Target for ScCu3Se3 (R-3): density of 5.853 g/cm³, tolerance 0.020 g/cm³. The setting varied is biaxial strain in the (0001) plane. Calculations use vdW-DF-cx in SIESTA. The grid of settings is fixed at -1.5, 0, +1.5 and +3 %, so every run has to use one of these.

Run 1: 0 %, result 6.082 g/cm³.

As stretching a crystal usually lowers its density, a value that is too high calls for a step toward +3 %. That run gives 5.848 g/cm³.

This result is close enough to 5.853 g/cm³, and the search ends.

For exactly 5.853 g/cm³, interpolation gives about +2.94 %.